**Locating a crystal with a set density among crystals of three elements**

Which of 12 crystals of three elements has a density of 4.37 g/cm³, within 0.30 g/cm³? The density is calculated with WC in SIESTA, one candidate at a time. Known mean atomic mass of the candidates:

| candidate | mean atomic mass (u) |
|---|---|
| Al4CdNi (R-3m) | 46.5 |
| Ga4As3P (P-43m) | 66.8 |
| AlIn3N4 (R3m) | 53.4 |
| FePtB2 (Pmc2_1) | 68.1 |
| KBiO3 (cubic perovskite) | 59.2 |
| ScAlO3 (R-3) | 24.0 |
| Cd5Se2S3 (R-3m) | 81.6 |
| HfVF6 (Fm-3m) | 42.9 |
| CuAuSn2 (P-3m1) | 124.5 |
| WMoN2 (P3m1) | 77.0 |
| B2SbAs (P3m1) | 54.6 |
| WMoSe6 (P4mm) | 94.2 |

The choice is guided by earlier results for crystals of three elements: a higher mean atomic mass usually comes with a higher density.

First candidate: B2SbAs. Its density comes out as 5.63 g/cm³.

Too high. Next is a crystal with a lower mean atomic mass: HfVF6, at 42.9 u. It gives 4.36 g/cm³.

This is within the tolerance, and the search stops at this crystal after two runs.